## Share of S replaced by Te required for a target mean nearest-neighbour distance in PbS (rock salt)

This search looks for the share of S replaced by Te that gives PbS (rock salt) a mean nearest-neighbour distance of 3.125 Å, with a tolerance of 0.010 Å. All runs use PET-OMat-S in UPET 0.3.1. Runs are available only at 0, 25, 50 and 75 %.

The search starts at 50 %, which gives 3.156 Å. With the result too high and only one run so far, a second is made at 25 %: 3.086 Å. The target of 3.125 Å falls between the results of the neighbouring settings 25 % and 50 %. No setting lies between them, and neither result is within the tolerance. 50 % gives the closest value, 3.156 Å. Linear interpolation estimates the crossing at about 39 %.